With PBE in GPAW, 9 crystals that contain nitrogen are calculated one at a time until a minimum direct gap within 0.08 eV of 2.31 eV is found. Geometries were taken from a prior relaxation with PBE+D3(BJ). The mean atomic mass of each candidate is already known and is listed below.

| candidate | structure | mean atomic mass (u) |
|---|---|---|
| ZrTiN2Cl2 | Pmm2 | 40 |
| AlBN2 | P-6m2 | 16 |
| AlB5N6 | P-6m2 | 14 |
| InSbPN | P3m1 | 70 |
| TiPbN2 | P3m1 | 71 |
| HfPbN2 | P3m1 | 103 |
| ZrPbN2 | P3m1 | 82 |
| AlBN2 | Amm2 | 16 |
| Al2PN | P-6m2 | 25 |

Earlier work on crystals that contain nitrogen shows that a higher mean atomic mass is mostly found together with a smaller minimum direct gap, and this is used to direct the search.

The first candidate is InSbPN, and its minimum direct gap comes out at 0.32 eV.

Below target. Next: AlB5N6, lower mean atomic mass (14 u). Result: 2.55 eV.

The result exceeds the target. The next candidate therefore has a higher mean atomic mass: Al2PN (25 u), which gives 0.62 eV.

This is too low, so a crystal with a lower mean atomic mass is taken next: AlBN2 (P-6m2), with 16 u. It gives 2.35 eV.

That identifies the crystal in question, and the search stops here.